The task is to identify which of 14 crystals that contain gallium reaches a band gap of 2.8 eV within 0.1 eV. Calculations with revPBE in GPAW 26.7.0 treat one candidate at a time. The crystal structures used in these calculations had previously been relaxed with PBEsol. The mean atomic mass of each candidate is already known and is listed below.

```json
[
  {"candidate": "AlGa10SbP12 (P1)", "mean atomic mass (u)": 50.7},
  {"candidate": "GaAlSb2 (Cm)", "mean atomic mass (u)": 85.1},
  {"candidate": "Sc2AlGaO6 (P-6m2)", "mean atomic mass (u)": 28.3},
  {"candidate": "AlGa4In3Sb8 (Cm)", "mean atomic mass (u)": 101.5},
  {"candidate": "AlGaCu2O4 (P-3m1)", "mean atomic mass (u)": 36.0},
  {"candidate": "AlGa2N3 (Imm2)", "mean atomic mass (u)": 34.7},
  {"candidate": "AlGa6InN8 (Pm)", "mean atomic mass (u)": 42.0},
  {"candidate": "AlGa3In2Sb6 (P31m)", "mean atomic mass (u)": 99.7},
  {"candidate": "Ga2O3 (R-3c)", "mean atomic mass (u)": 37.5},
  {"candidate": "GaInAsP (Cm)", "mean atomic mass (u)": 72.6},
  {"candidate": "Ga5Sb2AsP2 (Pm)", "mean atomic mass (u)": 72.9},
  {"candidate": "GaFeAs2O6 (R3)", "mean atomic mass (u)": 37.1},
  {"candidate": "GaCuSO (P3m1)", "mean atomic mass (u)": 45.3},
  {"candidate": "LuGa2InO6 (P-3m1)", "mean atomic mass (u)": 52.5}
]
```

For crystals that contain gallium, earlier results indicate that the mean atomic mass and the band gap mostly move in opposite directions: a higher mean atomic mass tends to accompany a smaller value of band gap. The choice of candidates follows this. The search starts with AlGa3In2Sb6, whose band gap comes out as 0.0 eV. The result lies below the target. The search therefore moves to Ga2O3, whose mean atomic mass is lower at 37.5 u, and obtains 2.8 eV. This crystal fulfils the condition, which concludes the search.